Calculations with r2SCAN in VASP 6.6.1 are used to identify which of 11 crystals of four elements has a minimum direct gap of 2.284 eV, to within 0.070 eV. They are done one candidate at a time. The following table gives the mean nearest-neighbour distance of the candidates, as obtained in earlier calculations.

| candidate | structure | mean nearest-neighbour distance (Å) |
|---|---|---|
| YScAlN3 | Amm2 | 2.13 |
| Mg3HgTe2S2 | P3m1 | 2.58 |
| V2GaBiO8 | P-1 | 1.81 |
| Al5In2As6P | Cm | 2.46 |
| NaLiSO | P3m1 | 2.01 |
| Ca8Bi3PO2 | Amm2 | 2.65 |
| CaCdBiF | P4/nmm | 2.71 |
| ZrHfGe2O8 | Amm2 | 1.93 |
| LaLuAl2O6 | I-42m | 1.99 |
| Zn2HgTe2Se | P3m1 | 2.62 |
| Cd4Si3GeN8 | P1 | 1.88 |

Among crystals of four elements, a larger mean nearest-neighbour distance has mostly been found together with a smaller minimum direct gap in earlier results. The search makes use of this.

The calculation for Mg3HgTe2S2, the first candidate, yields 0.989 eV.

The value is below the target, which points to a smaller mean nearest-neighbour distance. Accordingly, YScAlN3 (mean nearest-neighbour distance 2.13 Å) is calculated and gives 0.827 eV.

The calculation for YScAlN3 does not follow the rule of thumb, since it moved away from the target. The mean nearest-neighbour distance alone is therefore not decisive, and the search continues. Since the value lies below the target, Cd4Si3GeN8 follows, with its smaller mean nearest-neighbour distance of 1.88 Å. It yields 2.302 eV.

This agrees with the target of 2.284 eV within the tolerance, which identifies the crystal sought after three runs.